Tuning the density of Ga3InSeS3 (P3m1) through the strain along [0001] under uniaxial stress

This study searches for the strain along [0001] under uniaxial stress that brings the density of Ga3InSeS3 (P3m1) to 4.53 g/cm³, to within 0.01 g/cm³, using PBE+D3(BJ) calculations in the unnamed plane-wave code. Runs can be performed at -3, -2, -1 and 0 %, and at no settings in between.

A first calculation at 0 % returns 4.42 g/cm³.

At this point the result is too low. It is known that stretching a crystal usually lowers its density. This points the search toward −2 %, where the value is 4.49 g/cm³.

From the last two runs, a linear estimate puts the target at about −3.1 %. The closest setting available is −3 %, and there the result is 4.53 g/cm³.

This meets the target of 4.53 g/cm³ within the tolerance, so the search stops after three runs.